# Which of the crystals of two elements has the wanted Drude plasma energy

Which of 9 crystals of two elements has a Drude plasma energy of 4.975 eV, within 0.100 eV? We calculate the Drude plasma energy one candidate at a time with WC in FLEUR. We take the crystal structures from an earlier relaxation with PBEsol.

We start from the Fermi velocity of the candidates, which earlier calculations provide and the following table shows.

| candidate | mean Fermi velocity (×10⁵ m/s) |
|---|---|
| LaMg (CsCl type) | 3.738 |
| CdAg (CsCl type) | 14.614 |
| LuAu (CsCl type) | 7.191 |
| MoP (WC type) | 6.259 |
| MoC (WC type) | 5.769 |
| ZrH2 (I4/mmm) | 4.545 |
| VH2 (fluorite) | 3.534 |
| LuH2 (fluorite) | 7.167 |
| YSe (rock salt) | 8.491 |

Earlier results on crystals of two elements guide the search. In that group, crystals whose Fermi velocity is higher mostly have a higher Drude plasma energy.

The search begins with MoP and obtains 5.536 eV. We need a lower Fermi velocity and take ZrH2, with 4.545 ×10⁵ m/s. It returns 3.733 eV. A linear estimate from the last two results suggests a Fermi velocity of roughly 5.726 ×10⁵ m/s. The closest remaining candidate is MoC (5.769 ×10⁵ m/s), which yields 4.282 eV. The results so far and the search rule put the Fermi velocity of the wanted crystal between 5.769 ×10⁵ m/s and 6.259 ×10⁵ m/s. No untried candidate falls in that range, so the search ends without a match. The closest result belongs to MoP, with 5.536 eV.